At which pressure does the lattice parameter b of Mo4Se7S (Cm) reach 3.292 Å, within 0.002 Å? We answer this with r2SCAN+rVV10 calculations in VASP 6.6.1. The accessible settings are restricted to 0, 1, 2, 3 and 4 GPa.

We begin at 2 GPa and obtain 3.271 Å.

The value is too low. Since pressure usually shortens the lattice parameters, the next setting is 0 GPa, which gives 3.291 Å. With this result within tolerance, the search for 3.292 Å ends.